At which strain along [0001] under uniaxial stress does the transverse strain of Sc2PbB2O7 (R32) reach 0.72 %, within 0.07 %? PET-OMAD-S calculations in UPET 0.3.1 are used to find out. Runs are available only at -2, -1, +1 and +2 %.

At +1 %, the starting point, the result is -0.36 %. The current value is too low, and a crystal that is stretched in one direction usually shrinks across it. This points to -1 % as the next setting. It gives 0.33 %. The last two results, joined by a straight line, point to about -2.1 %. We run the nearest available setting, -2 %, and obtain 0.67 %. The result matches the target of 0.72 % within the tolerance, so the search stops after three runs.